# Locating the strain along [010] under uniaxial stress at which HfO2 (Pnma) reaches a set band gap

The question for HfO2 (Pnma) is which strain along [010] under uniaxial stress gives a band gap of 3.257 eV within 0.020 eV. Runs with vdW-DF-cx in VASP settle it. All crystals entered the calculations in structures previously relaxed with r2SCAN. The available runs cover -3, -2, -1 and 0 % and no other settings.

The first run, at 0 %, gives 3.370 eV.

Run one was made at the edge of the available settings. Its value was too high, which leaves settings on one side only. Setting −2 % comes next and gives 3.134 eV.

A straight line through the last two runs reaches the target at about −1.0 %. The nearest available setting is −1 %, which gives 3.254 eV.

This is within the tolerance, so the search stops here.